The goal is to find the strain along [010] under uniaxial stress at which the mean nearest-neighbour distance for TaW4Mo3 (Cmmm) comes to 2.728 Å, within 0.001 Å. I ran r2SCAN calculations in VASP at several settings. The calculations can only be done at -1, 0, +1 and +2 %. Any answer has to come from that set.

I started at 0 % and got 2.734 Å. The value is above the target, but a single run doesn't show the direction. A second run at +2 % gives 2.721 Å. A straight line through the last two runs hits the target at about +0.9 %. The nearest setting available is +1 %, which gives 2.728 Å. Good enough, as it's inside the tolerance, and the search ends there.